Selecting among crystals of space group I-4m2 by band gap

We seek, among 11 crystals of space group I-4m2, a crystal whose band gap equals 2.1 eV to within 0.2 eV, calculating the band gap of each candidate in turn with VASP 6.6.1 using mBJ. Structural relaxation preceded the calculations and was performed with PBEsol. Listed below is the known mean atomic mass of each candidate crystal.

```
candidate   mean atomic mass (u)
NbInSiGeO8                 36.37
In3SbP2                    88.03
Ga5As2P3                   59.14
Si5Ge                      35.51
MgZn2Se2S                  57.51
ZrSi2SnO8                  32.84
LuYP2O8                    37.82
Sc2AsPO8                   26.98
Ga3Sb2As                   87.94
Zr2TiSiO8                  32.20
Al2GaAsP2                  43.43
```

Since earlier results for crystals of space group I-4m2 show that those with a higher mean atomic mass mostly have a smaller band gap, the mean atomic mass of each candidate offered a guide to where its band gap would lie. Zr2TiSiO8 is taken as the first candidate and yields 4.5 eV. Because the last value is too high, MgZn2Se2S is chosen next for its higher mean atomic mass of 57.51 u, yielding 3.4 eV. A straight line through the last two results puts the target at a mean atomic mass of about 87.42 u. Of the remaining candidates, Ga3Sb2As comes nearest with 87.94 u, and it gives 0.8 eV. Too low a result leads next to Ga5As2P3, whose mean atomic mass of 59.14 u is lower, and the calculation gives 2.1 eV. The crystal thus satisfies the requirement, and the search concluded after four runs.